## Data for CdS (zinc blende): shortest interatomic distance against uniaxial strain along z

For CdS (zinc blende), the uniaxial strain along z is to be found at which the shortest interatomic distance equals 2.562 Å to within 0.002 Å. The question is answered by calculations with PBE, using the unnamed code. No settings other than -3, -2.5, -2, -1, -0.5, 0, +1, +2, +2.5 and +3 % were considered in the calculations.

At -2 %, the first run yields 2.549 Å. The next run used +1 %, which gave 2.575 Å. This setting was chosen on the side indicated by physics, since stretching a crystal usually moves its atoms apart and the preceding value was too low. By a linear estimate from the last two runs, the target lies at about -0.50 %. The run is made at the nearest available setting, -0.5 %, and gives 2.562 Å. This value lies within the tolerance, so the search was concluded after three runs.